The question was which of 14 films that contain nitrogen would reach an ionisation energy of 4.202 eV, to within 0.100 eV. To answer it, the ionisation energy was calculated for one candidate after another with PBEsol, using Quantum ESPRESSO 7.5. Before the search, the mean nearest-neighbour distance of each candidate was collected from earlier calculations:

```
candidate         crystal structure                    film  mean nearest-neighbour distance (Å)
Si15P2N18(0001)                   –   7 Å, P at the surface                               1.7129
LiSiNO(100)                  Pca2_1                  13.0 Å                               1.7011
CdSiN2(11-20)                   R3m                   6.3 Å                               1.8081
B4PN3(11-20)                   P3m1                   4.0 Å                               1.5373
Y2ScInN4(11-20)                 R3m                   6.7 Å                               2.1572
Al2Ga3P4N(11-20)                R3m                   3.7 Å                               2.1517
Y2AlGaN4(010)                    Cm                   3.5 Å                               1.8979
BaSiN2(001)                    Cmce                   3.8 Å                               1.8791
ScGaInN3(11-20)                P3m1                   9.5 Å                               2.0559
ScInN2(11-20)                  P3m1                   7.1 Å                               2.0526
Ba9Al2GaN9(0001)                  –  8 Å, Al at the surface                               2.2068
Sc4InN5(010)                   Immm                   9.0 Å                               2.1965
AlN(001)                  rock salt                   6.1 Å                               2.0083
Sc3In2N5(100)                  C2/m                  14.0 Å                               2.1356
```

Since earlier results for films that contain nitrogen mostly paired a larger mean nearest-neighbour distance with a lower ionisation energy, this was used to decide which candidate to try.

The first candidate was Sc3In2N5(100), with a calculated ionisation energy of 3.843 eV. Because the result was too low, the search turned to a smaller mean nearest-neighbour distance. ScInN2(11-20), with a mean nearest-neighbour distance of 2.0526 Å, gave 4.663 eV. The last two results, joined by a straight line, pointed to a mean nearest-neighbour distance of about 2.0993 Å. The next candidate was therefore ScGaInN3(11-20), with 2.0559 Å, and it gave 4.528 eV. After three runs, the search ended without a match. Based on the results so far and the rule that guided the search, the wanted crystal should have had a mean nearest-neighbour distance between 2.0559 Å and 2.1356 Å, but none of the untried candidates fell in that range. The closest result was that of ScGaInN3(11-20), at 4.528 eV.